We look for a crystal with a band gap of 5.644 eV, give or take 0.200 eV, among 10 crystals of space group R3. Each candidate is calculated in turn with r2SCAN in VASP 6.6.1.

The table below gives the formation energy for each candidate, taken from earlier calculations.

| candidate | formation energy (eV/atom) |
|---|---|
| Ga3AsN2 | -0.285 |
| Nb3AlPtMo3 | -0.284 |
| HfZn2SnO6 | -2.365 |
| Li7SbO6 | -2.073 |
| LuScAlInO6 | -3.164 |
| Ga2BN3 | -0.620 |
| Sc2TiInO6 | -3.140 |
| Ti3Ag2P6TeO24 | -2.407 |
| Co4Se7S | -0.270 |
| ScAl3O6 | -3.446 |

In crystals of space group R3, as earlier results show, the band gap mostly decreases as the formation energy becomes higher. This served as our guide in the search.

The search begins with Sc2TiInO6. Its band gap is 0.000 eV. Since the value is too low, the next choice is ScAl3O6, with a lower formation energy of -3.446 eV/atom. Its result is 5.728 eV. That matches the target of 5.644 eV, and the search stops after two runs.